Calculations with CP2K 2026.2 at the PBE+D3(BJ) level were used to find the thickness of a film with (010) faces for which the ionisation energy of AlGa2InP4 (Cm) lies within 0.020 eV of 5.472 eV. The crystal structures were relaxed beforehand with a different method, PBE. I could run the calculations only at the following settings: 4, 5.9, 7.9 and 9.9 Å.

A first run at 7.9 Å resulted in 5.562 eV. The value was too high. Since one run alone does not indicate the direction, a second run followed at 9.9 Å, giving 5.466 eV. This is within the tolerance, so the search ended there after two runs.